### On the dependence of the density of Al5Cu3AgAu (Cm) on biaxial strain in the (100) plane

Calculations with PET-OMat-S, run in UPET 0.3.1, are used to locate the biaxial strain in the (100) plane at which the density of Al5Cu3AgAu (Cm) comes to 6.99 g/cm³, with a tolerance of 0.01 g/cm³. Calculations are available at -3, -2, -1 and 0 % and at no other settings.

At -2 %, the starting point, the result is 6.92 g/cm³.

It is known that stretching a crystal usually lowers its density. Given a value that is too low, the search turns to -3 %, where the result is 6.99 g/cm³.

Since this falls within the tolerance, the search is complete.